For Cd4TeSeS2 (R3m), I searched for the biaxial strain in the (0001) plane that gives a mean nearest-neighbour distance of 2.579 Å, within 0.002 Å. The runs used PBEsol in VASP 6.6.1. The runs are limited to -2, -1, 0, +1 and +2 %.

I started at 0 %. That gives 2.576 Å. Right now the value is too low. Since stretching a crystal usually moves its atoms apart, I moved to +2 %. The value there is 2.591 Å. The target is bracketed by 0 % and +2 %. A run at +1 %, between the two, gives 2.584 Å. The search ends without a match. The results for 0 % and +1 % bracket 2.579 Å, and there is no setting between these two. Still, neither is close enough. I would report 0 %, which gives 2.576 Å and is the closer of the two. A linear estimate puts the crossing at about +0.4 %.